### Searching among crystals that contain carbon for a chosen mean nearest-neighbour distance

The question here is which of 9 crystals that contain carbon has a mean nearest-neighbour distance of 2.5035 Å, to within 0.0100 Å. I calculated the mean nearest-neighbour distance of the candidates one after another with PBE, using the unnamed code.

For all candidates the mean atomic mass is available beforehand. I list it in the following table.

| candidate | structure | mean atomic mass (u) |
|---|---|---|
| HfNbC2 | P4/mmm | 74 |
| La3Ti3Al2C2 | P4mm | 64 |
| TaNb2MoC3 | R3m | 71 |
| NiPbC | half-Heusler | 93 |
| Ta2V2C3N | Fmm2 | 64 |
| SiC | Amm2 | 20 |
| Ca3HfAs2C | P-6m2 | 66 |
| Si7C | Cm | 26 |
| ZrNbC2 | P-6m2 | 52 |

For crystals that contain carbon, previous results indicate that the mean nearest-neighbour distance is mostly larger when the mean atomic mass is higher. This guided my selection.

1. The search opened with Si7C, which yielded 2.1435 Å.
2. This is too low, so I turned to a crystal with a higher mean atomic mass: La3Ti3Al2C2, whose mean atomic mass is 64 u. It gave 2.3642 Å.
3. A straight line through the last two results puts the target at a mean atomic mass of about 88 u. Of the remaining candidates, NiPbC comes closest, at 93 u, and it gave 2.4982 Å.

This matches the target of 2.5035 Å within the tolerance, so the search ended here after three runs.